Which of 15 crystals that contain sodium has a volume per atom of 11.53 Å³, to within 1.00 Å³? We calculate the volume per atom for one candidate at a time, using r2SCAN in GPAW. Before we start, here is the mean atomic mass of each candidate, which is known in advance.

```
candidate          structure  mean atomic mass (u)
CsNaYTlCl6             F-43m                 66.19
Na2NiF6                Fm-3m                 24.30
Na2Li2SeS                R3m                 28.48
Na3YF6                 Fm-3m                 27.19
NaBiTe2               P4/mmm                121.79
Na3LiBr4               Pm-3m                 49.44
NaBi2            cubic Laves                146.98
Na2PtH4               I4/mmm                 35.01
Cs3KNa4Se4             P-43m                 70.47
CsNaSe          half-Heusler                 78.29
NaPbI3      cubic perovskite                122.18
CsRb3Na2O6              Pmm2                 44.27
NaInTe2               I4/mcm                 98.25
Na2SnPbO4              P-6m2                 54.49
NaPb                  P4/mmm                115.09
```

For crystals that contain sodium, earlier results suggest that the volume per atom is mostly larger where the mean atomic mass is higher. This is our guide in choosing the next candidate. We begin with Na3LiBr4, which gives a volume per atom of 25.15 Å³. The result is above the target, so the next candidate should have a lower mean atomic mass. We choose Na2NiF6, with 24.30 u, and get 11.72 Å³. The result is near enough to 11.53 Å³, and this crystal is the one we wanted.